## Locating a target formation energy within crystals of space group Cmmm

The search concerns which of 13 crystals of space group Cmmm has a formation energy of −0.78 eV/atom to within 0.10 eV/atom. Candidates are evaluated one by one using PET-MAD-S 1.6 in UPET 0.3.1.

For every candidate, the mean atomic mass is already available and is listed below.

```
candidate,mean atomic mass (u)
NbBiSe4,103.0
Ca3CdF8,32.1
Zr4CN,65.2
NbSbSe4,88.4
YAg2Te2F,96.5
NbAsSe4,80.6
W4C3,110.2
TaNbW12,177.1
TiTa3,147.7
RbNa3F4,28.8
TiAl5Ru6,65.8
Hf2W,180.3
InAsF4,44.3
```

Earlier results for crystals of space group Cmmm show that a higher mean atomic mass mostly goes with a higher formation energy, and this trend is used to guide the choice of candidates.

1. The search begins with Ca3CdF8, for which a formation energy of −3.83 eV/atom is calculated.
2. A higher mean atomic mass is sought next because the value is too low, and TiTa3, with a mean atomic mass of 147.7 u, gives 0.03 eV/atom.
3. A linear estimate from the last two results puts the target near a mean atomic mass of 123.4 u. The nearest remaining candidate, W4C3, with 110.2 u, yields 0.07 eV/atom.
4. Contrary to expectation, the result for W4C3 departs further from the target. The mean atomic mass thus provides only a partial guide, and the search goes on. As the result is too high, NbAsSe4 is calculated next, its mean atomic mass of 80.6 u being lower. It yields −0.29 eV/atom.
5. The target is estimated at a mean atomic mass of about 40.3 u by a straight line through the last two points, and InAsF4, with 44.3 u, is the closest remaining choice. It gives −1.87 eV/atom.
6. Linear estimation based on the last two results indicates a mean atomic mass of roughly 69.3 u. The candidate nearest to this, TiAl5Ru6 at 65.8 u, results in −0.75 eV/atom.

TiAl5Ru6 gives −0.75 eV/atom and thus meets the target, so no further candidates are calculated after six runs.